## Screening crystals of space group I4/mmm that contain nitrogen for a chosen elastic constant C33

Task: among 11 crystals of space group I4/mmm that contain nitrogen, find one whose elastic constant C33 is 339.7 GPa, within 9.0 GPa. Candidates are computed one after another. We use PBEsol in VASP 6.6.1.

From earlier calculations we have the following formation energies.

```
candidate  formation energy (eV/atom)
Al2InN3                         −0.67
Zr3C2N                          −1.31
Zr2HfN3                         −1.98
Nb2VCN2                         −0.99
Hf4CN2                          −1.46
Cu2CN2                           0.35
Sc2GaN3                         −1.40
Zr2TiN3                         −1.91
Zr2VN3                          −1.63
Zr3CN2                          −1.66
ZrTi2N3                         −1.90
```

We limit the rule to crystals of space group I4/mmm that contain nitrogen. For these, earlier results show that a higher formation energy mostly means a lower elastic constant C33. The next candidate is chosen accordingly.

1. Cu2CN2 is calculated first. Its elastic constant C33 is 234.4 GPa.
2. The result lies below the target. So we move to a lower formation energy. Nb2VCN2, with −0.99 eV/atom, gives 411.9 GPa.
3. Draw a straight line through the last two points. It meets the target near a formation energy of −0.44 eV/atom. Al2InN3 is closest, at −0.67 eV/atom, and yields 344.0 GPa.

This matches the target of 339.7 GPa. The crystal sought is found after three runs.